Which of the crystals of space group P-3m1 comes closest to a target net spin moment per atom

The question is which of 8 crystals of space group P-3m1 has a net spin moment per atom of 0.67 μB, within 0.02 μB. The net spin moment per atom is calculated with WC in FLEUR MaX-R8.1, one candidate at a time. All calculations start from structures already relaxed with PBEsol. Here is the density of states near the Fermi level for each candidate, taken from earlier calculations:

\begin{tabular}{lr}
\hline
candidate & DOS within 0.2 eV of the Fermi level (states/eV per atom) \\
\hline
NdAuPb & 5.496 \\
SrMn2As2 & 0.731 \\
SrMn2P2 & 0.684 \\
CaMn2P2 & 0.665 \\
EuMn2P2 & 0.842 \\
BaMn2P2 & 0.722 \\
Fe2Si & 0.559 \\
Pr2SO2 & 3.292 \\
\hline
\end{tabular}

Going by earlier results for crystals of space group P-3m1, those with a higher density of states near the Fermi level mostly have a larger net spin moment per atom. This guides which one to try. I began with SrMn2As2 and got a net spin moment per atom of 0.94 μB. With the last result too high, Fe2Si follows (density of states near the Fermi level 0.559 states/eV per atom, which is lower), and it gives 0.67 μB. Close enough: this is the crystal that was wanted.